How to pick, from crystals of three elements, a crystal with a given minimum direct gap

Here we search among 12 crystals of three elements for a crystal with a minimum direct gap of 1.201 eV, give or take 0.100 eV. Each candidate is calculated separately with r2SCAN in VASP. Before calculating anything, we collect the known mean atomic mass of every candidate in a table.

| candidate | mean atomic mass (u) |
|---|---|
| Li6MoO6 (R-3) | 17.97 |
| K3InF6 (Fm-3m) | 34.61 |
| Na5AgTe3 (P-62m) | 67.29 |
| TlAgTe (P4/nmm) | 146.62 |
| Mg3HgS4 (P3m1) | 50.22 |
| Si3SnO8 (P-4m2) | 27.58 |
| Mg2As2O7 (C2/m) | 28.22 |
| KIO3 (R3m) | 42.80 |
| SrCu2S2 (I4/mmm) | 55.77 |
| Li8PtO6 (R-3) | 23.11 |
| AuSi2N3 (Cmc2_1) | 49.19 |
| Si3GeO8 (Cmmm) | 23.74 |

Earlier work on crystals of three elements shows a trend that helps here, since a higher mean atomic mass tends to come with a smaller minimum direct gap. Following this trend, we can pick the next candidate more sensibly.

Our first choice is SrCu2S2. Its minimum direct gap turns out to be 1.434 eV. This is too high, so we next try a crystal with a higher mean atomic mass: Na5AgTe3, whose mean atomic mass is 67.29 u. It gives 1.225 eV. This crystal therefore meets the target of 1.201 eV within the tolerance, and the search stops after two runs.